### Which of the crystals that contain nitrogen has the wanted density of states near the Fermi level

Out of 10 crystals that contain nitrogen, I wanted one whose density of states near the Fermi level came to 1.1 states/eV per atom within 0.1 states/eV per atom. I ran LDA+SOC calculations in VASP, one candidate after another. I used structures that had been relaxed beforehand with PBEsol. The table below gives the known mean atomic mass of each candidate.

```
candidate,mean atomic mass (u)
Zr2TiN3 (P-3m1),45.39
WMoN2 (P3m1),76.95
La3AlN (Pm-3m),91.54
NbN (WC type),53.46
TaNbN2 (P-6m2),75.47
La3YN (Pm-3m),103.93
La3InN (Pm-3m),109.11
Zr4C3N (R-3m),51.87
La3ScN (Pm-3m),95.14
Zr2HfN3 (P-3m1),67.16
```

I relied on a trend seen in earlier results for crystals that contain nitrogen: a higher mean atomic mass mostly came with a higher density of states near the Fermi level.

I started with Zr2TiN3, which gave 0.3 states/eV per atom.

Since the value was too low, I went for La3ScN, with a higher mean atomic mass of 95.14 u. It came out at 1.1 states/eV per atom.

The result was within the tolerance, so the search among the crystals ended here after two runs.